We look for a crystal among 10 crystals that contain lead whose minimum direct gap is 2.567 eV, to within 0.080 eV. Candidates are calculated one by one with PBEsol in GPAW 26.7.0. Before these calculations, all structures had been relaxed with r2SCAN. Before the search, we already know the mean atomic mass of each candidate, as listed below.

```
candidate         structure  mean atomic mass (u)
TlPbI3     cubic perovskite                 158.5
ZrSiPb2O6              Amm2                  63.0
BaPb3O4                I4mm                 102.9
SnPbBr2F2              P4mm                  87.3
SnPbB2O6                R-3                  44.4
Pb5Se3S2               C2/m                 133.7
PbZrO3                 Pnma                  69.3
ZrSn2PbO6             Fm-3m                  63.2
Cd2PbSe3               P3m1                 111.5
CsPbBr3                Pnma                 116.0
```

For crystals that contain lead, earlier results suggest that a higher mean atomic mass usually comes with a smaller minimum direct gap, and the search follows this.

First we calculate SnPbB2O6, which gives 3.804 eV.

The value is too high, which points to a higher mean atomic mass. The next choice, BaPb3O4 at 102.9 u, yields 2.152 eV.

A straight line through the last two results puts the target at a mean atomic mass of about 88.2 u. Of the remaining candidates, SnPbBr2F2 comes nearest (87.3 u), and it gives 2.134 eV.

Contrary to the rule of thumb, SnPbBr2F2 takes us further from the target. The mean atomic mass clearly does not decide everything, and we carry on. Since the value falls short of the target, PbZrO3 was taken next because of its lower mean atomic mass of 69.3 u. The result is 2.541 eV.

This crystal meets the target of 2.567 eV, and the search stops after four runs.